We calculate the maximum gap near the Fermi level of 12 point defects in crystals that contain nitrogen one after another, with PBE in VASP 6.6.1, until one lands within 0.09 eV of 1.29 eV. The change in volume per atom of each candidate is known from earlier calculations and appears below.

```
candidate  crystal structure                      defect  change in volume (%)
YAl2N3                 P-3m1  Zr-doped, cell of 24 atoms                   3.1
Mg2SiGeN4                 Pc  Sb-doped, cell of 32 atoms                   4.4
GaInN2                  P3m1   P-doped, cell of 36 atoms                   3.4
Al5GaN6                   Cm                     8.33% O                   1.6
Al2GaN3                   R3  Fe-doped, cell of 48 atoms                   0.1
Sc3GaN4                 R-3m  Co-doped, cell of 32 atoms                  -1.5
AlGa2N3                 P3m1                      25% Sn                   4.2
Sc2InN3                P-3m1  Ti-doped, cell of 36 atoms                  -1.0
Sc4InN5               I4/mmm  Ge-doped, cell of 50 atoms                  -1.3
SiGeN2O                   Cm                      25% Bi                   3.6
MgZnSi2N4               P2_1                     12.5% C                   2.2
Sc2AlN3                 P2/m  Ti-doped, cell of 24 atoms                  -2.1
```

Earlier results for point defects in crystals that contain nitrogen show a trend: the changes in volume per atom and maximum gaps near the Fermi level mostly rise together. This trend steers the choice of the next candidate.

1. The candidate SiGeN2O with 25% Bi goes first and gives 2.34 eV.
2. That is too high, so the next candidate has a smaller change in volume per atom: Al5GaN6 with 8.33% O, at 1.6 %. It gives 3.12 eV.
3. The result for Al5GaN6 with 8.33% O moves away from the target, against the rule of thumb, so the change in volume per atom does not decide everything. Since the value is too high, we choose Ti-doped Sc2AlN3, whose change in volume per atom is smaller at -2.1 %. Its result is 0.24 eV.
4. The last two results, joined by a straight line, call for a change in volume per atom near -0.8 %. Among the candidates left, Ti-doped Sc2InN3 at -1.0 % comes nearest and gives 0.40 eV.
5. The value is too low. Next comes Fe-doped Al2GaN3, with a larger change in volume per atom of 0.1 %, and it gives 1.24 eV.

The value falls within the tolerance, which makes this the crystal the search looks for.